I search 12 crystals that contain aluminium for a Young's modulus of 72.2 GPa, within 4.0 GPa, calculating each candidate in turn with EAM in LAMMPS 22 Jul 2025. From earlier calculations I already have the volume per atom for every candidate:

```json
[
  {"candidate": "Al2Co2Cu", "structure": "R-3m", "volume per atom (Å³)": 13.258},
  {"candidate": "Al12Cu3Pt", "structure": "Im-3m", "volume per atom (Å³)": 15.476},
  {"candidate": "AlPb3", "structure": "Cu3Au type", "volume per atom (Å³)": 27.368},
  {"candidate": "Ti4Al7Pt", "structure": "Pmmm", "volume per atom (Å³)": 16.797},
  {"candidate": "Al3Cu4Ag3", "structure": "P3m1", "volume per atom (Å³)": 15.076},
  {"candidate": "Al2Ni2CuAg5", "structure": "Pm", "volume per atom (Å³)": 15.483},
  {"candidate": "AlCu3Ag", "structure": "R3m", "volume per atom (Å³)": 14.199},
  {"candidate": "Al2Co3Ni2Cu3", "structure": "Pm", "volume per atom (Å³)": 12.177},
  {"candidate": "AlCuPt6", "structure": "P4/mmm", "volume per atom (Å³)": 14.461},
  {"candidate": "Al3Ni", "structure": "Cu3Au type", "volume per atom (Å³)": 13.734},
  {"candidate": "AlCuAg", "structure": "Imma", "volume per atom (Å³)": 16.144},
  {"candidate": "AlCoAg", "structure": "P3m1", "volume per atom (Å³)": 14.932}
]
```

In earlier results for crystals that contain aluminium, the Young's modulus mostly went down when the volume per atom went up. This guides the search.

I start with Al12Cu3Pt, which gives 109.3 GPa. The result is above the target. Next is Ti4Al7Pt, with a larger volume per atom of 16.797 Å³, which gives 67.1 GPa. Linear estimate from the last two runs: a volume per atom of about 16.637 Å³. Of those left, AlCuAg (16.144 Å³) is nearest and gives 74.8 GPa. The result lies within the tolerance, so this crystal is the one sought.